## Finding a crystal with a set minimum direct gap among crystals that contain bismuth

Which of 11 crystals that contain bismuth has a minimum direct gap of 2.60 eV, within 0.10 eV? Candidates are calculated one at a time, using PBE0@PBE in GPAW. The geometries are PBE-relaxed.

For every candidate, the mean atomic mass is already known:

```
candidate  structure  mean atomic mass (u)
KBiO2           R-3m                  70.0
AuSn2BiO6       Pmm2                  73.9
LaAl2BiO6      I-42m                  49.8
Bi2O3          P-3m1                  93.2
Ga2InBiO6         R3                  55.9
RbLi6BiO6       R-3m                  30.9
K2BiSbO6          R3                  50.5
CsBiO2          R-3m                  93.5
BaCaYBiO6      F-43m                  57.1
LaAl2BiO6     P4/mmm                  49.8
TlBiTe2         R-3m                 167.1
```

The choice is guided by earlier results for crystals that contain bismuth. There, a higher mean atomic mass usually means a smaller minimum direct gap.

First up: BaCaYBiO6, with a calculated minimum direct gap of 4.38 eV. That is too high. The next candidate has a higher mean atomic mass: CsBiO2, at 93.5 u. It gives 3.24 eV. The result exceeds the target. So the search moves to a higher mean atomic mass, picking TlBiTe2 (167.1 u). The result is 1.20 eV. The search ends without a match. Based on the results so far and the rule that guided the search, the wanted crystal should have a mean atomic mass between 93.5 u and 167.1 u. No untried candidate falls in that range. The closest result was that of CsBiO2, at 3.24 eV.